Task: find the biaxial strain in the (11-20) plane that gave Na3Sb (P6_3/mmc) a volume per atom of 29.8 Å³, to within 0.1 Å³. The calculations were done with PBEsol in VASP. Runs could be carried out only at -2.4, -1.2, 0, +1.2 and +2.4 %, so the search was restricted to these settings.

Starting at 0 %, we found 28.7 Å³. The result so far was too low. Since stretching a crystal usually gives it more volume, the next run used +1.2 %, which gave 29.2 Å³. Treating the last two results as lying on a straight line gave an estimate of about +2.6 %, so the next run was made at +2.4 %, yielding 29.8 Å³. The result was close enough to 29.8 Å³, within the tolerance, and the search stopped here.

For reference, the runs were tabulated as follows, in the sequence in which they were performed.

```
strain (%)  volume per atom (Å³)
0                           28.7
1.2                         29.2
2.4                         29.8
```